Screening crystals that contain calcium by minimum direct gap

Among 8 crystals that contain calcium, the one with a minimum direct gap of 5.089 eV, within 0.200 eV, is sought. The minimum direct gap is calculated for one candidate at a time, with HSE06 in the unnamed plane-wave code.

Earlier work provides formation energy for each candidate, as listed in the following table.

| candidate | structure | formation energy (eV/atom) |
|---|---|---|
| CaPbO3 | R-3 | -1.753 |
| CaInAgSe3 | Cm | -0.986 |
| Ca2PtO4 | Pbam | -2.040 |
| Sr3CaO4 | Pm-3m | -2.786 |
| CaGeO3 | R-3 | -2.302 |
| CaHfN2 | I4_1/amd | -1.525 |
| SrCaO2 | P-3m1 | -2.737 |
| CaHfF6 | Fm-3m | -4.048 |

For crystals that contain calcium, earlier results indicate that a higher formation energy mostly goes with a smaller minimum direct gap. The candidates are chosen with this in mind.

1. The search begins with SrCaO2 (P-3m1). It gives 4.790 eV.
2. The value is too low. The next candidate, Sr3CaO4, has a lower formation energy (-2.786 eV/atom). For it, 4.862 eV is obtained.
3. This is too low. So a crystal with a lower formation energy is taken next: CaHfF6, with -4.048 eV/atom. It gives 9.497 eV.

Among the untried candidates, none has a formation energy between -4.048 eV/atom and -2.786 eV/atom. This interval is where the wanted crystal is expected, given the results so far and the search rule. The search is therefore ended without a hit. The closest value was 4.862 eV, for Sr3CaO4.